# Poisson's ratio of RbYS2 (R-3m) as a function of biaxial strain in the (0001) plane

Which biaxial strain in the (0001) plane gives RbYS2 (R-3m) a Poisson's ratio of 0.2478, within 0.0007? Runs with PBEsol in Quantum ESPRESSO settle it. The search is limited to -0.8, 0, +0.8 and +1.6 %, as runs at other settings are not possible.

The first run, at 0 %, gives 0.2429. The result is too low, and a single run cannot tell which way to move. At +1.6 % it is 0.2336. The last two results, joined by a straight line, hit the target at about −0.84 %. A run at −0.8 %, the nearest setting, gives 0.2478. This meets the target of 0.2478 within the tolerance, and the search ends after three runs.